Which of 9 crystals of space group Pm-3m has an elastic constant C44 of 38 GPa, within 2 GPa? The elastic constant C44 is calculated for one candidate at a time, with PBE in VASP.

The following table gives the volume per atom of the candidates, as obtained in earlier calculations.

```
candidate  volume per atom (Å³)
MgZn3Se4                   19.8
Sc3InN                     17.9
Na3SI                      30.1
Sc3GaSi                    24.6
K8Te3Se                    44.6
ZnNi3C                     10.7
Zn4Se3S                    18.7
Ni3HgC                     11.7
CaB6                       10.2
```

In earlier results for crystals of space group Pm-3m, the volume per atom and the elastic constant C44 mostly move in opposite directions: a larger volume per atom goes with a lower elastic constant C44. This is used to select the next candidate.

We begin with MgZn3Se4, which gives 34 GPa. Since the value lies below the target, Sc3InN follows, with its smaller volume per atom of 17.9 Å³. It yields 83 GPa. Too high. We move to a larger volume per atom and take Zn4Se3S, whose volume per atom is 18.7 Å³. The result is 37 GPa. With this value the target of 38 GPa is met within the tolerance, and this crystal is taken as the one sought.